# Selection of a crystal by density of states near the Fermi level from crystals of space group P3m1 that contain copper

Among 8 crystals of space group P3m1 that contain copper, a crystal with a density of states near the Fermi level of 0.20 states/eV per atom, within 0.03 states/eV per atom, was sought by calculating the density of states near the Fermi level of one candidate after another with r2SCAN in the unnamed plane-wave code. Values of the volume per atom from earlier calculations are available for all candidates and are given in the table.

| candidate | volume per atom (Å³) |
|---|---|
| Al3NiCuRu | 12.67 |
| AlCuIr2 | 13.60 |
| CuPtIrRu | 13.86 |
| Cu3AgPt2 | 13.86 |
| GaCu | 13.98 |
| Cu2RhIr | 12.98 |
| In2Cu2Au | 17.82 |
| In3NiCu | 18.25 |

Among crystals of space group P3m1 that contain copper, a larger volume per atom has in earlier results mostly gone with a lower density of states near the Fermi level, which served as a guide in choosing the next candidate. The initial candidate, AlCuIr2, has a calculated density of states near the Fermi level of 0.79 states/eV per atom. The value being too high, the search turns to In2Cu2Au, which has a larger volume per atom (17.82 Å³). Its calculated value is 0.25 states/eV per atom. Drawing a straight line through the last two points suggests a volume per atom of roughly 18.21 Å³, and In3NiCu, at 18.25 Å³, is the closest candidate left. Its value is 0.20 states/eV per atom. In3NiCu meets the target with 0.20 states/eV per atom, after three runs.